This search goes through 10 crystals of space group P4/mmm to find one with a refractive index of 1.612, within 0.020. The refractive index is calculated for one candidate at a time, using PBEsol in VASP 6.6.1.

Earlier calculations give the band gap for each candidate:

| candidate | band gap (eV) |
|---|---|
| RbHf2InO6 | 1.47 |
| Li2ClF | 6.39 |
| CaHgF4 | 2.36 |
| KLaZr2O6 | 3.00 |
| RbHf2GaO6 | 1.65 |
| Ca2ScTaO6 | 1.93 |
| SrCaSn2O6 | 1.49 |
| CsTlF2 | 2.92 |
| BaSrF4 | 6.43 |
| RbHf2AlO6 | 2.35 |

Earlier results for crystals of space group P4/mmm show that those with a larger band gap mostly have a lower refractive index. We use that to pick the next candidate.

1. First up is RbHf2InO6, with a refractive index of 2.095.
2. That is too high. The next candidate, Li2ClF, has a larger band gap (6.39 eV) and gives 1.617.

This is close enough to the target of 1.612, so the search ends with this crystal after two runs.